Which of the crystals that contain germanium came closest to the wanted minimum direct gap

In this example we had 15 crystals that contain germanium and wanted to find one with a minimum direct gap of 3.19 eV, within 0.10 eV. We calculated the minimum direct gap with PW91 in GPAW, one candidate at a time.

The mean nearest-neighbour distance of each candidate was already known from earlier calculations. We listed these values in the table below.

```
candidate  structure  mean nearest-neighbour distance (Å)
Si3Ge            R3m                                 2.38
ScTaGe2O6      Fm-3m                                 2.16
SiGe        wurtzite                                 2.42
Cs2GeCl6       Fm-3m                                 2.65
TiGeO4          Cmmm                                 1.93
SiGeO4           I-4                                 1.67
SiGe3           P3m1                                 2.45
GeO2          P3_221                                 1.78
Si2Ge           Imm2                                 2.39
GeO2        I4_1/amd                                 1.89
SiGeO4          Cmmm                                 1.83
HfTiGe2O6       Amm2                                 1.92
HfGeO4          Cmmm                                 1.96
SiGe            Pmma                                 2.41
GeO2          P3_121                                 1.78
```

We used a trend seen in earlier results for crystals that contain germanium: those with a larger mean nearest-neighbour distance mostly had a smaller minimum direct gap. This guided which candidate we picked. We began with Si3Ge and obtained a minimum direct gap of 1.04 eV. The result was below the target. We therefore picked SiGeO4 (Cmmm), with a smaller mean nearest-neighbour distance of 1.83 Å, and got 2.63 eV. The last value was too low, so we looked for a smaller mean nearest-neighbour distance. With 1.67 Å, SiGeO4 (I-4) fit, and it gave 4.59 eV. Since the value was too high, the next candidate needed a larger mean nearest-neighbour distance. We took GeO2 (P3_221) (1.78 Å), which gave 3.18 eV. Since this matched the target of 3.19 eV closely enough, we had found the crystal we wanted.